Looking for a target formation energy among crystals that contain magnesium

Out of 13 crystals that contain magnesium, we want the one with a formation energy of −0.95 eV/atom, give or take 0.09 eV/atom. Each candidate gets its own SevenNet-l3i5 run in SevenNet.

First, the mean nearest-neighbour distance of each candidate. These come from earlier calculations.

| candidate | structure | mean nearest-neighbour distance (Å) |
|---|---|---|
| MgRhP2 | R3m | 2.30 |
| Mg3Zn2S5 | I4/mmm | 2.58 |
| Mg3Zn2CdTe6 | Pm | 2.75 |
| Mg3SO2 | P-3m1 | 2.28 |
| MgHfAs2 | I-42d | 2.61 |
| MgIr2Si | Heusler | 2.61 |
| MgZn3S4 | P3m1 | 2.37 |
| Mg2ZnO3 | P-6m2 | 2.03 |
| Mg4SiGe2SnO12 | P1 | 1.82 |
| CaMgF4 | Cmmm | 2.07 |
| MgTi2O5 | Pmmn | 1.87 |
| MgZn7Se8 | Pm | 2.49 |
| MgZn2CdO4 | Amm2 | 2.02 |

Earlier results on crystals that contain magnesium tell us something. Mean nearest-neighbour distances and formation energies mostly rise together there. A larger mean nearest-neighbour distance points to a higher formation energy. That guides the search.

1. Let's begin with Mg3Zn2CdTe6. We get −0.67 eV/atom.
2. The value is too high, so we move to a smaller mean nearest-neighbour distance. We take MgIr2Si (2.61 Å) and get −0.53 eV/atom.
3. The result for MgIr2Si moved away from the target. That goes against the rule of thumb. So the mean nearest-neighbour distance isn't all that counts. We keep going. Since the value is too high, MgZn7Se8 is taken next for its smaller mean nearest-neighbour distance of 2.49 Å. The result is −0.77 eV/atom.
4. Put a straight line through the last two results. It puts the target at a mean nearest-neighbour distance of about 2.40 Å. Of those left, MgZn3S4 comes closest, at 2.37 Å. It gives −0.96 eV/atom.

So this is the crystal we were looking for.